The question here is which of 13 films that contain oxygen has an ionisation energy of 7.965 eV, within 0.100 eV. The ionisation energy is calculated with HSE06 in the unnamed plane-wave code, one candidate at a time. These values were computed on structures that had already been relaxed with PBEsol. The table below lists the band gap for each candidate, taken from earlier calculations.

```
candidate          crystal structure                     film  band gap (eV)
GeTe2O6(010)                  P2_1/c                   13.8 Å           3.88
Ti2SO3(001)                        –    9 Å, S at the surface           3.17
Ba2Cu2O3(100)                      –  13 Å, Ba at the surface           3.27
Sr2ZrHfO6(100)                  I4/m                   11.5 Å           5.32
Li2ScInO4(100)                 I-4m2                    6.4 Å           3.91
NbAlO4(100)                     P2_1                    4.9 Å           4.53
BaSrCu2O3(100)                     –  13 Å, Sr at the surface           3.17
Sc2O3(0001)                    P-3m1                   16.6 Å           5.47
Li2VAlO4(100)                   Pmmn                   10.1 Å           2.99
Na2GaCoO4(010)                  C2/m                    5.9 Å           3.00
LaBiO4(001)                        –   10 Å, O at the surface           1.92
MgGaInO4(11-20)                  R3m                    8.4 Å           3.35
Zr2Ge4SO11(10-11)                  –   12 Å, S at the surface           3.84
```

Among films that contain oxygen, a larger band gap has mostly gone with a higher ionisation energy in earlier results. That helped decide which candidate to try. I started with Ba2Cu2O3(100), which gave 4.474 eV. Since the result is below the target, I moved to a larger band gap and took Sc2O3(0001) (5.47 eV), which gave 7.966 eV. Since that is close enough to 7.965 eV, this crystal is the one the search was meant to find, and the search ends after two runs.